### Determination of the strain along [001] under uniaxial stress that yields a prescribed density in Si3Ge (Cmcm)

For Si3Ge (Cmcm), the strain along [001] under uniaxial stress giving a density of 3.09 g/cm³ within 0.01 g/cm³ is searched for, using r2SCAN as implemented in VASP 6.6.1. The settings considered here are restricted to 0, +1.5, +3 and +4.5 %.

At +1.5 %, a value of 3.12 g/cm³ is obtained.

It is known that stretching a crystal usually lowers its density. With the current value too high, the calculation was therefore repeated at +3 %, which yielded 3.09 g/cm³.

With this value, the target of 3.09 g/cm³ is met within the tolerance, so the search was ended after two runs.